The task is to determine the share of Mg replaced by Al that brings the lattice parameter a of Mg (hcp) to 3.05 Å within 0.02 Å. All runs use PBE in the unnamed code. The set of permitted settings is 0, 37.5, 50, 87.5 and 100 %. Runs outside this set are not possible.

Run 1 at 0 %: 3.19 Å. The extreme setting used first gave a value above the target, so the search continues on one side only, with 37.5 %. The result is 3.05 Å. The result meets the target of 3.05 Å within tolerance. The search ends after two runs.